To find which of 11 crystals of space group P4/mmm that contain palladium has a formation energy of -0.2331 eV/atom within 0.0200 eV/atom, candidates are calculated singly with PET-OMAD-S in UPET 0.3.1.

Below is the volume per atom of each candidate, taken from earlier calculations.

```
candidate  volume per atom (Å³)
Y2InPdGe4                19.338
Hf3Pd5                   16.830
HgPd                     16.915
Ti3Pd5                   15.027
TaPd                     15.738
Li2PdBr4                 24.813
VPd                      13.597
MgAuPd6                  14.998
ZnPdW6                   15.143
LaPdPb2                  25.229
Zr3Pd5                   17.120
```

For crystals of space group P4/mmm that contain palladium, earlier results link the volume per atom to the formation energy: where the volume per atom is larger, the formation energy is mostly lower. The choice of candidates follows this.

A first calculation for Hf3Pd5 yields -0.7939 eV/atom.

With the value too low, the next candidate is VPd, with a smaller volume per atom (13.597 Å³). It yields -0.2192 eV/atom.

This is the crystal that was looked for, and the search ends.